The aim is to find the strain along [100] under uniaxial stress for which Ba2SrHf4PbO12 (I4/mmm) has a density of 8.46 g/cm³, with a tolerance of 0.01 g/cm³. Each run is a calculation with PET-OMat-S in UPET. Results can be looked up for the settings -2.4, -1.6, -0.8 and 0 %, but not for any intermediate setting.

At 0 %, the first run gives 8.42 g/cm³.

We know that stretching a crystal usually lowers its density. With the value too low, the next run uses -1.6 % and gives 8.49 g/cm³.

A linear estimate from the last two runs puts the target near -0.91 %. We use the closest available setting, -0.8 %, and get 8.46 g/cm³.

Since this is within the tolerance, the search is complete.

All runs mentioned above appear in the table below, listed in the order in which they were made.

| strain (%) | density (g/cm³) |
|---|---|
| 0 | 8.42 |
| -1.6 | 8.49 |
| -0.8 | 8.46 |